# Finding the biaxial strain in the (010) plane that gives AlGaSbP (Pmm2) a target maximum zone-centre phonon frequency without LO shift

We search for the biaxial strain in the (010) plane that brings the maximum zone-centre phonon frequency without LO shift of AlGaSbP (Pmm2) to 388.16 cm⁻¹ within 0.90 cm⁻¹, using r2SCAN in the unnamed plane-wave code. Runs are available at -2, -1, 0, +1 and +2 % and at no other setting.

Our first run uses 0 % and returns 396.55 cm⁻¹.

Since the value exceeds the target and one run gives no direction, we add a run at -1 %. It returns 400.96 cm⁻¹.

The linear estimate from the last two runs points to about +1.9 %, so we run at +2 %, the closest available setting. It yields 387.57 cm⁻¹.

That meets the target of 388.16 cm⁻¹ within the tolerance, and the search stops after three runs.

We collect all runs in the following table, in the order in which they are made.

| strain (%) | max. phonon at Γ, no LO shift (cm⁻¹) |
|---|---|
| 0 | 396.55 |
| -1 | 400.96 |
| 2 | 387.57 |